## Screening crystals that contain beryllium for a chosen minimum direct gap

Our task is to find, among 10 crystals that contain beryllium, a crystal with a minimum direct gap of 4.5 eV, within 0.1 eV. Each candidate is calculated in turn with HSE06+D3(BJ), using VASP. The crystal structures used here had been relaxed beforehand with r2SCAN+D3(BJ).

We already know the mean atomic mass of all the candidates, and it is given in the following table.

| candidate | structure | mean atomic mass (u) |
|---|---|---|
| BeSe | wurtzite | 44 |
| BeSe | zinc blende | 44 |
| BeTe | P-3m1 | 68 |
| BeS | NiAs type | 21 |
| BeS | P-3m1 | 21 |
| BeS | wurtzite | 21 |
| BeSe | NiAs type | 44 |
| BeS | zinc blende | 21 |
| BeTe | R-3m | 68 |
| BeSe | P-3m1 | 44 |

Earlier results for crystals that contain beryllium show that those with a higher mean atomic mass mostly have a smaller minimum direct gap, and this guides our choice among the candidates.

For the first candidate, BeSe (NiAs type), the minimum direct gap comes to 3.3 eV. To raise the result, a candidate with a lower mean atomic mass is selected: BeS (NiAs type) (21 u), giving 4.5 eV. The result lies close enough to the target of 4.5 eV, and this crystal is therefore the one sought.